Films that contain lead: screening by ionisation energy

Goal: which of 14 films that contain lead has an ionisation energy of 5.179 eV, within 0.090 eV? Ionisation energy calculated one candidate at a time, with r2SCAN in GPAW. The table lists the band gap for each candidate. These values come from earlier calculations.

| candidate | crystal structure | film | band gap (eV) |
|---|---|---|---|
| Pb3Se2S(001) | Immm | 19.2 Å | 0.478 |
| ZnPbS2(11-20) | R3m | 5.8 Å | 2.039 |
| PbF2(001) | Pnma | 3.8 Å | 4.994 |
| GePb2C(11-20) | R3m | 4.0 Å | 0.611 |
| GePb3C2(11-20) | P3m1 | 5.9 Å | 0.476 |
| PbHBrO(100) | Pnma | 7.3 Å | 3.308 |
| Pb2TeS(11-20) | R-3m | 8.7 Å | 1.410 |
| Pb5SeS4(100) | C2/m | 18.5 Å | 0.843 |
| CdPbSeS(11-20) | P3m1 | 8.1 Å | 1.748 |
| Pb4Te2SeS(010) | C2/m | 6.6 Å | 0.169 |
| HgPbS2(11-20) | R3m | 8.2 Å | 1.701 |
| Pb4TeSe2S(001) | C2/m | 14.2 Å | 1.366 |
| CdPbTeSe(11-20) | R3m | 8.5 Å | 1.312 |
| Ca2PbO4(010) | Pbam | 14.6 Å | 2.005 |

We pick using a trend seen before in films that contain lead. Those with a larger band gap mostly have a higher ionisation energy. The trend is not assumed beyond films that contain lead.

1. Began with Pb2TeS(11-20), which gives 4.834 eV.
2. Under target, so larger band gap next. Candidate Ca2PbO4(010), band gap 2.005 eV. Result: 5.175 eV.

The crystal we looked for is found. The search ends.